### Determination of the biaxial strain in the (001) plane at which AlPO4 (I-4) attains a specified band gap

The aim is a band gap of 6.59 eV (tolerance 0.01 eV) for AlPO4 (I-4), to be reached by adjusting the biaxial strain in the (001) plane. All runs are carried out with the unnamed code at the r2SCAN+D4 level. Prior to these calculations, all structures were relaxed using r2SCAN. Calculations are available only at the settings -2, -1, 0, +1 and +2 %.

At 0 %, a value of 6.50 eV is obtained. Too low a value is obtained, and with one run alone the direction cannot be judged. A second run at -1 % gives 6.55 eV.

From a straight line through the two latest points, the target is expected at about -1.8 %. A run at -2 %, the nearest possible setting, gives 6.59 eV. The tolerance is met, and no further runs are needed. In all, three runs were made.

A complete record of the runs, arranged in the order of execution, is given in the table below.

```
strain (%),band gap (eV)
0,6.50
-1,6.55
-2,6.59
```